Let us ask at what pressure the lattice parameter a of Zr2Ti4NbN7 (R-3m) equals 3.0913 Å, allowing a tolerance of 0.0020 Å. The answer comes from calculations with PBE, made in VASP 6.6.1. For this question the available settings are 0, 3, 6 and 12 GPa, and the answer must be drawn from among them.

The first run, at 12 GPa, gives 3.0527 Å.

It helps here to recall that pressure usually shortens the lattice parameters. The value obtained so far is too low, so the next run uses 3 GPa, on the side this indicates, and yields 3.0844 Å.

A straight line through the last two points meets the target at about 1.0 GPa. The nearest available setting, 0 GPa, yields 3.0960 Å.

The available settings do not allow the target of 3.0913 Å to be met within the tolerance. The two neighbouring settings 0 GPa and 3 GPa bracket it, and 0 GPa comes nearer, with 3.0960 Å. A straight line between their results meets the target at about 1.2 GPa.